### Finding the strain along [0001] under uniaxial stress that gives Ga2O3 (R-3c) a target minimum direct gap

I wanted to find the strain along [0001] under uniaxial stress at which the minimum direct gap of Ga2O3 (R-3c) reaches 4.000 eV, within 0.020 eV, using HSE06@PBE calculations in GPAW 26.7.0. Structural relaxation was done separately, with PBE, before these runs. My runs are restricted to a fixed set of settings, namely -1.2, 0, +1.2 and +2.4 %.

I started at 0 % and obtained 4.139 eV. The value is above the target. To find the direction, I tried +1.2 %, which gave 4.045 eV. The direction was right, the step too small. At +2.4 % I obtained 3.940 eV. I found no setting that gives 4.000 eV within the tolerance. The settings +1.2 % and +2.4 % are adjacent, and their results lie on either side of the target without reaching it. Of the two, +1.2 % comes closest with 4.045 eV. Interpolating linearly, the target would be reached at about +1.7 %.

The following table gives each run I performed, in the order in which it was done.

```
strain (%)  minimum direct gap (eV)
0                             4.139
1.2                           4.045
2.4                           3.940
```